For TiRu (CsCl type), the question is which pressure brings the volume per atom to 14.04 Å³, within 0.01 Å³. This is answered by calculations with PBEsol in the unnamed plane-wave code. Runs are limited to 0, 1.5, 3 and 4.5 GPa, and no intermediate settings are available.

We begin at 4.5 GPa, which gives 13.87 Å³.

Physically, pressure lowers the volume per atom. As the value so far is too low, the next run was made with 1.5 GPa, which yields 14.04 Å³.

The target value is thus reached within the tolerance, and the search ends at this point.